The aim is to find the strain along [110] under uniaxial stress at which the mean nearest-neighbour distance of K2CdSiSe4 (I-4) equals 2.6208 Å to within 0.0005 Å. I use PBE calculations carried out with GPAW 26.7.0. Only the settings 0, +0.5, +1 and +1.5 % could be computed, so the answer has to be chosen from among them.

At 0 %, the first calculation yields 2.6242 Å. I began at an extreme of the setting range and obtained a value above the target. That left settings on one side only, and I continued with +1 %, which yielded 2.6160 Å. Following a straight line through the last two runs, the target should lie near +0.41 %. The nearest available setting, +0.5 %, gives 2.6209 Å. The result agrees with 2.6208 Å within the tolerance, which concluded the search. In total I made three runs.